Searching crystals of space group Cm that contain phosphorus for a wanted mean nearest-neighbour distance

We have 10 crystals of space group Cm that contain phosphorus to choose from. We want one with a mean nearest-neighbour distance of 2.4290 Å, give or take 0.0080 Å. Each candidate is calculated in turn with PBE in ABINIT. The mean atomic mass is already known for every candidate. Here it is:

```
candidate   mean atomic mass (u)
Al3InP4                    39.96
Ga3InP4                    55.99
Al2GaInP4                  45.30
In4SbAsP2                  89.74
In4AsP3                    78.39
GaIn3As2P2                 78.25
GaB5P6                     25.80
AlGa2InP4                  50.64
Al4AsP3                    34.47
Ga4AsP3                    55.84
```

Earlier results for crystals of space group Cm that contain phosphorus link the two properties: a higher mean atomic mass mostly comes with a larger mean nearest-neighbour distance. This holds for crystals of space group Cm that contain phosphorus, and we use it to guide the choice.

The first candidate is GaB5P6. Its mean nearest-neighbour distance comes out as 1.9992 Å.

Too low. The next candidate should have a higher mean atomic mass. We choose In4AsP3, whose mean atomic mass is 78.39 u, and get 2.5898 Å.

We are above the target. So we look for a lower mean atomic mass. Ga3InP4, at 55.99 u, gives 2.4082 Å.

That is too low. So next we pick a crystal with a higher mean atomic mass: GaIn3As2P2, at 78.25 u. It gives 2.5227 Å.

So far the results point to a window. The wanted crystal should have its mean atomic mass between 55.99 u and 78.25 u. That follows from the data and from the rule we searched by. But no untried candidate sits in that window, so the search closes empty. Closest so far: Ga3InP4, with 2.4082 Å.